Screening crystals of space group P2_1/m by minimum direct gap

The task was to find, among 11 crystals of space group P2_1/m, one whose minimum direct gap was 3.65 eV within 0.20 eV. Candidates were calculated one at a time with PBEsol in the unnamed code. The table below lists the volume per atom of each candidate from earlier calculations.

| candidate | volume per atom (Å³) |
|---|---|
| BaSeO3 | 17.033 |
| BaSO3 | 15.963 |
| CdBiBrO2 | 19.906 |
| HfSnS4 | 20.304 |
| Sc2Si2O7 | 11.128 |
| Y2Si2O7 | 12.733 |
| In3BiS6 | 22.981 |
| Si3Ge | 20.624 |
| SrSO3 | 13.901 |
| La2Si2O7 | 14.619 |
| Si2CN4 | 9.003 |

In earlier results for crystals of space group P2_1/m, the minimum direct gap was mostly smaller when the volume per atom was larger. The candidates were chosen with this in mind.

For the first candidate, La2Si2O7, the minimum direct gap came out as 4.90 eV. Too high: the next choice was BaSeO3, whose volume per atom was larger at 17.033 Å³. The result was 3.76 eV. This was the crystal being looked for, and the search ended there.